# A search over pressure for a target density of TiPbSO2 (Amm2)

This section searches for the pressure that brings the density of TiPbSO2 (Amm2) to 7.07 g/cm³, within 0.04 g/cm³. All runs use PBE in Quantum ESPRESSO 7.5. We can only run the calculations at 0, 4, 8 and 12 GPa.

The search starts at 0 GPa, where the result is 6.47 g/cm³.

So far the result is too low. We know that pressure raises the density. This points to 8 GPa, which yields 7.06 g/cm³. The result falls within the tolerance, so no further run is needed.